This search looked for the share of S replaced by Te that brought the effective hole mass of WMoSe2S2 (Pm) to 0.92 mₑ, within 0.02 mₑ, using r2SCAN+D3(BJ) calculations in VASP. No runs were possible at settings other than 25, 50, 75 and 100 %.

At 50 %, the first result was 0.99 mₑ. The value exceeded the target, and one run alone gave no direction. A run at 75 % followed and gave 1.09 mₑ.

From the last two runs, a linear estimate placed the target near 33 %. The closest setting that could be used was 25 %, where the value was 0.92 mₑ. This met the target within the tolerance. In all, three runs were made.